The question is at which thickness of a film with (10-10) faces the mean nearest-neighbour distance of Ni2Ge (P6_3/mmc) reaches 2.366 Å, within 0.001 Å. I answer it with PET-OMat-S calculations in UPET. My runs are limited to 3.4, 6.9, 10.3 and 13.8 Å.

Starting point: 6.9 Å, with a result of 2.371 Å. That is too high, and one run does not tell me which direction to go, so I tried 10.3 Å next. It gives 2.378 Å. The change went the wrong way, so the next setting is 3.4 Å, on the opposite side. It yields 2.366 Å. This value is acceptable, and I stopped the search.